Search over strain along [0001] under uniaxial stress for a wanted mean nearest-neighbour distance of Hf4TiC2N3 (R3m)

What strain along [0001] under uniaxial stress brings the mean nearest-neighbour distance of Hf4TiC2N3 (R3m) to 2.2347 Å, within 0.0005 Å? This was settled by calculations with r2SCAN, using VASP 6.6.1. The settings at which runs are possible are limited to -1.5, -0.75, 0, +0.75 and +1.5 %.

At 0 %, the first run gave 2.2376 Å. Because the result so far was too high and stretching a crystal usually moves its atoms apart, -0.75 % was chosen next. It gave 2.2350 Å. With this result the target of 2.2347 Å is reached within the tolerance, and the search was ended after two runs.